# Target mean nearest-neighbour distance among crystals that contain zinc

One candidate at a time, BLYP calculations in VASP give the mean nearest-neighbour distance of 11 crystals that contain zinc, until one reaches 2.644 Å within 0.030 Å.

Known values of the mean atomic mass for the candidates:

| candidate | structure | mean atomic mass (u) |
|---|---|---|
| MgZnO2 | Pm | 30.42 |
| Ti3Zn2W | P4/mmm | 76.37 |
| Li2Zn2AsP | P-4m2 | 41.76 |
| ZnSnN2 | P3m1 | 53.03 |
| Mg3Zn2CdO6 | Pm | 34.34 |
| Y3ZnTlP4 | P-43m | 73.37 |
| ZnFeCoSi | F-43m | 52.06 |
| ZrZnN2 | P3m1 | 46.15 |
| Mg3ZnCd2O6 | Pm | 38.26 |
| ZnS | zinc blende | 48.72 |
| LiZnP | half-Heusler | 34.43 |

The choice is guided by earlier results for crystals that contain zinc: where the mean atomic mass is higher, the mean nearest-neighbour distance is mostly larger as well. First, Mg3Zn2CdO6 is calculated: 2.021 Å. The value is below the target. A candidate with a higher mean atomic mass, Y3ZnTlP4 at 73.37 u, gives 2.676 Å. The result is too high. Next is ZnSnN2, whose mean atomic mass is lower (53.03 u), giving 2.098 Å. Of the values computed in three runs, the one for Y3ZnTlP4 (2.676 Å) came closest. By those results and the search rule, the wanted crystal should have a mean atomic mass between 53.03 u and 73.37 u. No untried candidate falls there, so the search ends without a result.